## Screening crystals of space group Immm for a chosen shear modulus

I look among 10 crystals of space group Immm for one with a shear modulus of 28.80 GPa, to within 5.00 GPa. Each candidate is calculated in turn with PET-OMat-S in UPET. Earlier calculations give the following mean nearest-neighbour distance for the candidates:

```
candidate    mean nearest-neighbour distance (Å)
Mn2Pt                                     2.6875
Sc2AlP3                                   2.5767
Zr3Hf2N5                                  2.2616
NiCuAu2Sn2                                2.6971
Hf3CN2                                    2.2762
Ca2Hf2SnCl5                               2.7218
HfTi2N3                                   2.1419
InSb                                      3.0463
NbV2SnO8                                  2.0043
ScZr2N3                                   2.2740
```

For crystals of space group Immm, earlier results suggest that the shear modulus is mostly lower where the mean nearest-neighbour distance is larger. I pick candidates on that basis.

1. I begin with HfTi2N3 and get 144.84 GPa.
2. Too high. I switch to a larger mean nearest-neighbour distance, choosing Ca2Hf2SnCl5 at 2.7218 Å: 19.28 GPa.
3. Linear estimate: a mean nearest-neighbour distance of about 2.6778 Å. Among the remaining crystals Mn2Pt comes closest at 2.6875 Å. It gives 61.33 GPa.
4. Above target, so I go to NiCuAu2Sn2, with a larger mean nearest-neighbour distance of 2.6971 Å, and get 26.94 GPa.

That is the one. I stop here.